Among 10 crystals that contain carbon, the one with a density of 4.566 g/cm³, within 0.400 g/cm³, was sought. The density was calculated for one candidate at a time at the PBEsol level with GPAW. For each candidate, the mean atomic mass is already known and is given in the table below.

| candidate | mean atomic mass (u) |
|---|---|
| NbSi3C4 (P3m1) | 28 |
| Nb2MoCN2 (P3m1) | 54 |
| BaPd2SeC (P4mm) | 88 |
| ZrHfWC (P-6m2) | 116 |
| Al2W4CN (P-3m1) | 102 |
| TaW4C5 (P-6m2) | 98 |
| Ge3C (P6_3mc) | 57 |
| MoC2 (P6_222) | 40 |
| VSi5C6 (P-4m2) | 22 |
| Sn2CO2 (I-4m2) | 56 |

Candidates were selected with the help of earlier results for crystals that contain carbon, which show that a higher mean atomic mass mostly coincides with a higher density. A value of 12.059 g/cm³ was obtained for the first candidate, ZrHfWC. Since the value exceeded the target, Nb2MoCN2, with a lower mean atomic mass of 54 u, was calculated next, yielding 8.501 g/cm³. As the value was too high, VSi5C6 was taken next because of its lower mean atomic mass of 22 u. A value of 3.452 g/cm³ was obtained. According to a linear estimate, the target corresponded to a mean atomic mass of about 29 u. The next candidate was NbSi3C4 (28 u), which gave 4.162 g/cm³. Fitting a straight line to the last two results pointed to a mean atomic mass of about 31 u. Next was MoC2, with 40 u, the nearest available. Result: 7.769 g/cm³. The search did not yield the wanted crystal. According to the rule followed and the results collected, its mean atomic mass should lie between 28 u and 40 u. No candidate that remains untried has a mean atomic mass in this interval. The closest result was obtained for NbSi3C4, for which 4.162 g/cm³ was computed.